Consider WMoSi4 (C2/m). Calculations with PBEsol in VASP 6.6.1 are used to find the biaxial strain in the (001) plane at which its density equals 8.433 g/cm³, to within 0.040 g/cm³. Runs are available only at -4.5, -3, -1.5 and 0 %, and no intermediate settings may be used.

Starting at 0 %, we find 8.140 g/cm³. At this stage the value is too low. It is known that stretching a crystal usually lowers its density, and so the setting −3 % should bring the value closer to the target. The run gives 8.514 g/cm³.

The results at −3 % and 0 % bracket the target, so we choose −1.5 % between them. This gives 8.327 g/cm³. The settings −3 % and −1.5 % are neighbours among those available, and the target of 8.433 g/cm³ lies between their results, yet neither result falls within the tolerance. The closer of the two is −3 %, with 8.514 g/cm³. A straight line drawn between the two results would reach the target at about −2.4 %.